The question is which of 13 crystals that contain lead has a mean nearest-neighbour distance of 2.778 Å, within 0.040 Å. The mean nearest-neighbour distance is calculated with PBEsol in VASP 6.6.1, one candidate at a time. For all candidates, the mean atomic mass is known in advance:

```
candidate    structure  mean atomic mass (u)
Pb2TeSe          P-4m2                155.24
Cd3Au9Sn2Pb         R3                170.31
SiGePb2O8          I-4                 53.59
GaCu6Pb           Pmm2                 82.27
Cs2CdPbCl6       Fm-3m                 79.81
CaMnPb          P4/nmm                100.74
Sc4ZnPb          P-6m2                 75.40
Si5GePb2            Cm                 78.43
Cd2PbTe2Se        Imm2                127.70
CdPb            P4/mmm                159.81
HfPbO3        P6_3/mmc                 86.74
CaHf2PbO6          R3m                 70.03
Li2CdPb        Heusler                 83.37
```

Among crystals that contain lead, a higher mean atomic mass has mostly come with a larger mean nearest-neighbour distance in earlier results, which guides the selection.

For HfPbO3, the first candidate, the mean nearest-neighbour distance comes out as 2.148 Å. The result is too low, which points to a higher mean atomic mass. The next candidate is therefore Pb2TeSe, with a mean atomic mass of 155.24 u, and it gives 2.982 Å. A straight line through the last two results puts the target at a mean atomic mass of about 138.48 u. Of the crystals left, Cd2PbTe2Se comes nearest, at 127.70 u, and gives 2.785 Å. This crystal is therefore the one sought, found after three runs.